## Finding the share of Sc replaced by Al at which ScN (rock salt) reaches a target longitudinal speed of sound

We want to know at which share of Sc replaced by Al the longitudinal speed of sound of ScN (rock salt) comes to 11.8 km/s, allowing 0.1 km/s either way. PBEsol calculations in VASP 6.6.1 will tell us. The settings you can choose from are 0, 50, 75 and 100 %, and nothing in between can be run.

Starting at 75 %, we obtain 11.0 km/s.

Too low so far. Since one run says nothing about the direction, we add a run at 100 %. It gives 11.8 km/s.

We are within the tolerance now, so the search stops here after two runs.